Below, 10 crystals of space group P4/mmm that contain silver are examined one at a time until one has a net spin moment per atom within 0.02 μB of 0.43 μB. Each net spin moment per atom is calculated with PBEsol in the unnamed code.

We already have the volume per atom of every candidate from earlier calculations. These values are:

| candidate | volume per atom (Å³) |
|---|---|
| TiCo6AgC2 | 10.370 |
| Al2CoAg | 13.626 |
| Ag2PtIr | 15.506 |
| TiAl5AgMo | 15.362 |
| AlCo2Ag | 12.561 |
| CoCuAg2 | 13.878 |
| VAg3 | 15.922 |
| CuAg2Rh | 14.523 |
| CoNiCu4Ag2 | 12.465 |
| Fe6AgPt | 12.556 |

Earlier results for crystals of space group P4/mmm that contain silver show that those with a larger volume per atom mostly have a smaller net spin moment per atom. This guides the choice of the next candidate. The first candidate is Ag2PtIr, whose net spin moment per atom comes out at 0.08 μB. Too low. Moving to a smaller volume per atom, the search takes CoCuAg2, at 13.878 Å³, which returns 0.43 μB. The search therefore ends with this crystal.